The aim is the strain along [001] under uniaxial stress giving Ba2TiSnO6 (P4/mmm) a mean nearest-neighbour distance of 2.1787 Å, within 0.0008 Å, found by rigid-ion Morse calculations in LAMMPS 22 Jul 2025. Values exist only at -1.2, 0, +1.2 and +2.4 %, with no intermediate settings.

A first calculation at 0 % yields 2.1726 Å. It is known that stretching a crystal usually moves its atoms apart. As the value obtained so far is too low, +2.4 % is chosen next and yields 2.1833 Å.

A straight line through the last two runs reaches the target at about +1.4 %, and the nearest available setting, +1.2 %, gives 2.1784 Å. The target of 2.1787 Å is thus met within the tolerance.